For ZrGeO4 (I-4m2), the question is which biaxial strain in the (110) plane yields a volume per atom of 12.50 Å³, within 0.02 Å³. The answer is sought through r2SCAN calculations performed with GPAW. Results can be obtained at -1.5, 0, +1.5 and +3 %. Intermediate or additional settings are not available.

The first run, at 0 %, gives 12.35 Å³.

At this stage the result is too low. It is known that stretching a crystal usually gives it more volume. The search therefore moves to +1.5 %, where the value is 12.51 Å³.

This meets the target within the tolerance. The search concludes after two runs.

By interpolation, a value of precisely 12.50 Å³ corresponds to roughly +1.41 %.